# A crystal with a prescribed ionisation energy from among films with (110) faces

The question here is which of 10 films with (110) faces has an ionisation energy of 4.821 eV, to within 0.100 eV. I calculated the ionisation energy of the candidates one after another with r2SCAN, using VASP. The crystal structures were relaxed beforehand with PBE. The band gap of every candidate is known from earlier calculations and is given in the following table.

| candidate | crystal structure | film | band gap (eV) |
|---|---|---|---|
| AlN(110) | rock salt | 12.9 Å | 1.513 |
| BaS(110) | rock salt | 13.7 Å | 2.222 |
| PbS(110) | rock salt | 8.5 Å | 1.689 |
| Sn(110) | diamond | 4.7 Å, H-capped | 1.499 |
| Ba2YTaO6(110) | Fm-3m | 12.0 Å | 2.883 |
| K2SiF6(110) | – | 12 Å, F at the surface | 7.781 |
| BaCl2(110) | fluorite | 12.9 Å | 5.470 |
| Mg2Pb(110) | antifluorite | 4.9 Å | 0.489 |
| K2SiBrF5(110) | – | 12 Å, Br at the surface | 2.281 |
| Al3SbAs2(110) | – | 12 Å, Sb at the surface | 0.769 |

Among films with (110) faces, a larger band gap has in earlier calculations mostly gone together with a higher ionisation energy, and I relied on this to choose the next candidate.

1. I began with Ba2YTaO6(110) and found an ionisation energy of 5.424 eV.
2. The result lies above the target, which calls for a smaller band gap. I took PbS(110), at 1.689 eV, and its calculation gave 4.852 eV.

The crystal thus meets the criterion, and the search was complete after two runs.